### A crystal with a chosen substitution energy from among zinc-doped crystals

Using GPAW 26.7.0 with PBE, we calculate the substitution energy of 11 zinc-doped crystals, one at a time, until one reaches -0.4 eV within 0.1 eV.

From earlier calculations, the candidates have the following values of distance to the site's neighbours.

| candidate | crystal structure | defect | mean distance to neighbours (Å) |
|---|---|---|---|
| Fe9Co7 | Pm-3m | Zn-doped, cell of 32 atoms | 2.5099 |
| CoSi2 | fluorite | Zn-doped, cell of 24 atoms | 2.4758 |
| Ga3CoCu | P3m1 | Zn-doped, cell of 30 atoms | 2.6590 |
| WSiGe | I4mm | Zn-doped, cell of 27 atoms | 2.6911 |
| AlGa4InSb6 | P3m1 | Zn-doped, cell of 36 atoms | 2.6629 |
| Al2AsP | P3m1 | Zn-doped, cell of 36 atoms | 2.4398 |
| AlP | zinc blende | Zn-doped, cell of 54 atoms | 2.3883 |
| Al5GaAs6 | P3m1 | Zn-doped, cell of 36 atoms | 2.4784 |
| GaAlAs2 | P4/mmm | Zn-doped, cell of 32 atoms | 2.7211 |
| Li | hcp | Zn-doped, cell of 36 atoms | 2.9406 |
| GaIn2SbAs2 | P3m1 | Zn-doped, cell of 24 atoms | 2.6054 |

We are guided by a trend from earlier results for zinc-doped crystals: a larger distance to the site's neighbours mostly comes with a lower substitution energy. The first candidate is Zn-doped Ga3CoCu, with a substitution energy of 1.2 eV. The result is above the target. Next is Zn-doped Li, with a larger distance to the site's neighbours of 2.9406 Å, giving -0.4 eV. This is the crystal we were after, which completes the search.